This entry records a search for the share of Te replaced by Se at which SnPbTe2 (P4/mmm) attains a lattice parameter a of 4.346 Å to within 0.010 Å, using PBEsol in VASP 6.6.1. For this question the available runs cover 0, 25, 50, 75 and 100 % only.

At 0 %, the starting point, the calculation yields 4.506 Å. Too high at the extreme setting, so the next run moves inward. At 25 % the result is 4.460 Å. Still short of the target after a step in the right direction, the next run goes on to 50 % and gives 4.407 Å. Taking a straight line through the previous two runs, the target falls at about 79 %, and the closest setting that can be used, 75 %, produces 4.343 Å. With this the result falls inside the tolerance, so no further runs are needed.